The search here runs through 10 crystals that contain vanadium, looking for a maximum zone-centre phonon frequency without LO shift of 666.8 cm⁻¹ within 20.0 cm⁻¹. Each candidate is calculated in turn with PET-OMat-S, using UPET.

The table below lists the volume per atom of each candidate, taken from earlier calculations.

| candidate | structure | volume per atom (Å³) |
|---|---|---|
| NbV2W | Heusler | 15.249 |
| TaV3O8 | Pmmm | 10.923 |
| YMg2VO6 | Cc | 12.833 |
| Ta2Nb3V2C7 | R3m | 10.709 |
| VCrP8 | C2 | 15.368 |
| Ti2VMo2N5 | I4mm | 9.691 |
| V2CrWN2 | P4mm | 10.527 |
| VOsSb | half-Heusler | 18.785 |
| V3Au | Pm-3n | 14.466 |
| TiV3Co8 | P-4m2 | 11.710 |

Earlier results for crystals that contain vanadium show that those with a larger volume per atom mostly have a lower maximum zone-centre phonon frequency without LO shift, which helps guide the choice.

A calculation for V3Au opens the search and yields 271.1 cm⁻¹. To bring the value up, a crystal with a smaller volume per atom is chosen: Ti2VMo2N5, at 9.691 Å³. It gives 650.1 cm⁻¹. That matches the target of 666.8 cm⁻¹, so this crystal is the one sought.